**Searching crystals of space group P-4m2 for a chosen mean nearest-neighbour distance**

Our task is to find a crystal. It should have a mean nearest-neighbour distance of 2.73 Å, within 0.03 Å. The candidates are 11 crystals of space group P-4m2, and we calculate them one by one with PBEsol in Quantum ESPRESSO 7.5.

The mean atomic mass does not need to be calculated. The table below gives it for every candidate.

```
candidate	mean atomic mass (u)
CdPbSe2	119
MoSiC2	37
LiAgGeN2	43
MgZnTe2	86
Ca2SeS	48
Ti2Al2NiCu2Pt	66
LiAgPbN2	70
Al2PN	25
CrAl2FeGe2	51
LiAgSnN2	52
Cu2BrCl	61
```

We can use earlier results for crystals of space group P-4m2. In these, a higher mean atomic mass usually comes with a larger mean nearest-neighbour distance. So the mean atomic mass helps us choose.

The search starts at Al2PN. There the mean nearest-neighbour distance is 2.06 Å. The target is higher than this. We move to a crystal with a higher mean atomic mass. That is MgZnTe2, at 86 u. The result is 2.68 Å. The value lies below the target. The next candidate should have a higher mean atomic mass. CdPbSe2 has 119 u, and it gives 2.72 Å. CdPbSe2 is the answer. It gives 2.72 Å, which meets the target of 2.73 Å. This took three runs.